Searching crystals that contain selenium for a chosen effective hole mass

Our task is to find a crystal. It should have an effective hole mass of 0.42 mₑ, within 0.04 mₑ. The candidates are 12 crystals that contain selenium, and we calculate them one by one with r2SCAN in VASP.

For each candidate, the band gap has been calculated before. These values are collected below.

```
candidate,structure,band gap (eV)
Zn5Se2S3,R3m,2.0
K6NbPSe8,R3,2.2
AlGa3Ag4Se8,C2,1.0
Cs2Se3,Cmc2_1,1.1
Cd2Pb3Te3Se2,Cm,1.2
ZnSiPbSe4,I-4,1.3
Mg7Te5SeS,Cm,2.7
ZnHg2PbSe4,R3m,0.4
Cd5Hg3SeS7,P3m1,0.4
Cd2SnPb2Se5,R3m,0.4
LiScSe2,I4_1/amd,1.3
LiInSe2,Pna2_1,2.2
```

Earlier work on crystals that contain selenium gives us a hint. If the band gap is larger, the effective hole mass is mostly larger as well. We follow this hint when choosing.

The first candidate is LiInSe2. Its effective hole mass comes out as 0.67 mₑ.

This result is too high. So we pick a crystal with a smaller band gap. We choose Zn5Se2S3, whose band gap is 2.0 eV. It gives 0.42 mₑ.

This crystal is the one we wanted. The search ends after two runs.